We searched 14 crystals that contain silicon for one with a mean nearest-neighbour distance of 2.5402 Å (within 0.0300 Å). Candidates were calculated one after another with PET-MAD-S 1.6+D3(BJ) in UPET.

The table below gives the known mean atomic mass of each candidate.

```
candidate,structure,mean atomic mass (u)
HfSi5N8,Pm,30.8
ZnCu2SiSeS3,Cm,49.5
ZrSi3O8,Fmm2,25.3
ZrHf2SiSe8,Amm2,92.3
Si3Sn3N8,P-6,39.5
SiS2,CdI2 type,30.7
CdSiN2,R3m,42.1
Ti2Pt2SiGe,R3m,97.8
HfSi2SnO8,Immm,40.1
Cd2SiGeAs4,I-4,78.2
Hg6Si2O7,C2/m,91.4
SnSiO4,I4_1md,35.1
ZrSiO4,P2_1,30.6
SiGeO4,P321,27.5
```

Earlier results for crystals that contain silicon showed that those with a higher mean atomic mass mostly have a larger mean nearest-neighbour distance. This guided the choice of candidates. First calculated was SiS2, with a mean nearest-neighbour distance of 2.2994 Å. The result fell short of the target, so we went to ZnCu2SiSeS3, whose mean atomic mass of 49.5 u is higher. It gave 2.2166 Å. The result for ZnCu2SiSeS3 moved away from the target, against the rule of thumb, so the mean atomic mass was not all that counted. The search went on. Since the result was too low, we chose Hg6Si2O7, with a higher mean atomic mass (91.4 u). Its result was 1.8411 Å. For Hg6Si2O7, the value moved away from the target, which showed that the mean atomic mass was not the only factor. We carried on with the search. Since the result was too low, we chose Ti2Pt2SiGe, with a higher mean atomic mass (97.8 u). Its result was 2.5252 Å. So this was the crystal in question, found after four runs.